**A target maximum zone-centre phonon frequency without LO shift among crystals that contain cadmium**

Among 12 crystals that contain cadmium, I looked for one with a maximum zone-centre phonon frequency without LO shift of 175.47 cm⁻¹, give or take 10.00 cm⁻¹. Each candidate was calculated separately with AM05 in SIESTA 5.4.2. Known mean atomic mass for all candidates:

```json
[
  {"candidate": "ZnCd3Te2Se2", "structure": "P3m1", "mean atomic mass (u)": 102.0},
  {"candidate": "CdO", "structure": "wurtzite", "mean atomic mass (u)": 64.2},
  {"candidate": "CdS", "structure": "rock salt", "mean atomic mass (u)": 72.2},
  {"candidate": "LiCdAg6", "structure": "P4/mmm", "mean atomic mass (u)": 95.8},
  {"candidate": "MgCd3Te2Se2", "structure": "P3m1", "mean atomic mass (u)": 96.8},
  {"candidate": "Cd2AsF", "structure": "P-6m2", "mean atomic mass (u)": 79.7},
  {"candidate": "CdSnPb2Se4", "structure": "R3m", "mean atomic mass (u)": 120.2},
  {"candidate": "CaCd2", "structure": "I4/mmm", "mean atomic mass (u)": 88.3},
  {"candidate": "Cd2TeSe", "structure": "P3m1", "mean atomic mass (u)": 107.8},
  {"candidate": "Zn2CdHgS4", "structure": "Cm", "mean atomic mass (u)": 71.5},
  {"candidate": "InCd2AgSe4", "structure": "I-42m", "mean atomic mass (u)": 95.4},
  {"candidate": "CdSO4", "structure": "Pmn2_1", "mean atomic mass (u)": 34.7}
]
```

Earlier results for crystals that contain cadmium show that a higher mean atomic mass mostly goes with a lower maximum zone-centre phonon frequency without LO shift, so that's a useful guide for picking the next candidate.

First up: MgCd3Te2Se2, with a maximum zone-centre phonon frequency without LO shift of 248.85 cm⁻¹. Too high. Moving to a higher mean atomic mass, the next candidate is ZnCd3Te2Se2 (102.0 u), which gives 198.98 cm⁻¹. A straight-line fit to the last two points suggests a mean atomic mass of about 104.5 u. That makes Cd2TeSe (107.8 u) the best remaining pick, and it comes out at 177.79 cm⁻¹. This crystal fits 175.47 cm⁻¹, which means the search is over after three runs.